## Screening crystals of space group P3m1 for a given formation energy

The aim is to find which of 9 crystals of space group P3m1 has a formation energy of −0.486 eV/atom, to within 0.030 eV/atom. The formation energy is calculated for one candidate at a time with PBE+D3(BJ) in VASP.

The candidates and their volume per atom, as obtained in earlier calculations, are tabulated below.

| candidate | volume per atom (Å³) |
|---|---|
| W2Mo2Se5S3 | 18.8 |
| VWTe2SeS | 20.9 |
| TiW2MoS8 | 17.5 |
| Zn2SbI | 30.9 |
| TiTaMo2S8 | 17.9 |
| AlGa4In3Te8 | 31.8 |
| Ta3NbBr4N4 | 17.1 |
| ReTeS | 20.1 |
| W4Se7S | 19.5 |

Among crystals of space group P3m1, a larger volume per atom has mostly gone with a higher formation energy in earlier results. This trend is used to choose which candidate to try.

Starting with TiTaMo2S8 gives a formation energy of −1.095 eV/atom. Since the result is below the target, AlGa4In3Te8 is chosen next for its larger volume per atom of 31.8 Å³. Its result is −0.277 eV/atom. With the value above the target, a candidate with a smaller volume per atom is needed, and Zn2SbI (30.9 Å³) gives −0.177 eV/atom. With Zn2SbI the value drifted away from the target instead of approaching it. This indicates that the volume per atom is not the whole story, and the search continues. Since the result is above the target, VWTe2SeS is chosen next for its smaller volume per atom of 20.9 Å³. Its result is −0.466 eV/atom. The result is within tolerance of the target, which identifies this as the crystal sought.